This section looks for one among 15 crystals that contain aluminium with a band gap of 7.625 eV, within 0.300 eV. Candidates are calculated one at a time with GLLB-SC in GPAW. The crystal structures had been relaxed with PBEsol before these calculations. The table lists each candidate with its mean atomic mass, which is already known.

```
candidate   structure  mean atomic mass (u)
Al2O3            C2/c                  20.4
YSc2AlN4           Cm                  32.7
Sc2AlN3          C2/m                  26.5
ZrAl2PbO6        Imm2                  44.8
AlGa5In2N8         Cm                  44.8
AlInCu2Se4        I-4                  73.1
AlGa4As5          I-4                  68.0
GaAlN2         P4/mmm                  31.2
Al3BAs4          Amm2                  48.9
TaAlO4           C2/c                  45.3
Al2SbP          P-4m2                  51.7
AlInSbAs          R3m                  84.6
AlN         rock salt                  20.5
Al8C4S3O          R3m                  23.5
Al2InAsP2        Imm2                  50.9
```

The choice is guided by earlier results. For crystals that contain aluminium, those with a higher mean atomic mass mostly show a smaller band gap. First, Al8C4S3O is calculated. The result is 1.536 eV. This falls short of the target. The next crystal, Al2O3, has a lower mean atomic mass of 20.4 u. Its result is 8.371 eV. This is too high. So the next candidate should have a higher mean atomic mass. It is AlN, with a mean atomic mass of 20.5 u. It gives 7.679 eV. So this crystal meets the target of 7.625 eV. The search stops.